Screening crystals of space group C2/m for a wanted electronic permittivity

Which of these 12 crystals of space group C2/m reaches an electronic permittivity of 4.57 (within 0.08)? We check one candidate after another with PBEsol calculations in the unnamed code. We start from the minimum direct gap of the candidates, which earlier calculations have already provided.

```
candidate,minimum direct gap (eV)
Mg5SeS4,2.5
BaC2,2.1
Y2ScInN4,1.4
LuNbO4,3.6
TiSi3O8,1.7
Ca2LaTaO6,3.6
MgC2,3.5
Ba5SeS4,2.1
Y2InCu3O6,1.9
Na2CO3,4.0
CaC2,2.6
SrC2,2.5
```

In earlier results for crystals of space group C2/m, the crystals with a lower electronic permittivity were mostly the ones with a larger minimum direct gap, so we use the minimum direct gap to guide the search. Starting with BaC2, we get 3.74. Too low, so the next candidate should have a smaller minimum direct gap. We take TiSi3O8 (1.7 eV) and get 4.59. So this crystal matches within the tolerance, and the search stops here.